The task is to find a thickness of a film with (11-20) faces for MgO (wurtzite). At that thickness of a film with (11-20) faces, the band gap should be 3.02 eV, within 0.01 eV. Calculations with LDA in GPAW 26.7.0 answer this. The crystal structures were relaxed beforehand with r2SCAN. The settings at which a calculation may be performed are restricted to 6.6, 9.9, 13.2 and 16.5 Å.

Start at 16.5 Å. The result is 3.10 eV. The first value was too high. It came from a setting at the end of the range. Every other setting lies on the same side. We try 13.2 Å and get 3.09 eV. The result came closer to the target. The next run moves further, to 9.9 Å. It yields 3.06 eV. The last step went the right way but not far enough. So the next run is further on, at 6.6 Å. It gives 3.02 eV. This result is within the tolerance. In total the search used four runs.